### Finding a shear modulus match among crystals of space group Cm

Which of 11 crystals of space group Cm has a shear modulus of 81.80 GPa, within 3.00 GPa? Candidates are calculated one by one with PET-OMat-S in UPET 0.3.1. Earlier calculations supply volume per atom for all candidates, listed below.

```
candidate,volume per atom (Å³)
Mg3Cd3SeS5,25.21
AlIn6As5N2,24.16
AlGa3SbAs2P,24.50
ZrHfSi3Ge,17.03
Ga4SbAs2P,24.53
YSc3AlInN6,11.94
Al2GaAsP2,21.76
AlIn3Bi2Sb2,36.56
NbPdW2Si5,14.49
Al2GaB3N6,8.48
FeCoNiPt,12.46
```

For crystals of space group Cm, a larger volume per atom has mostly gone with a lower shear modulus in earlier results. That trend steers the selection. Starting point YSc3AlInN6, result 105.06 GPa. The result is above target, so ZrHfSi3Ge, with a larger volume per atom of 17.03 Å³, is next. It gives 74.15 GPa. From a linear estimate, the target lies at a volume per atom of about 15.77 Å³. NbPdW2Si5 has 14.49 Å³ and yields 73.77 GPa. Against expectation, NbPdW2Si5 lands further from the target. So volume per atom is not the only factor. Result too low. Next candidate FeCoNiPt, volume per atom 12.46 Å³, smaller than before. Result 82.45 GPa. Match found after four runs: this is the crystal that was sought.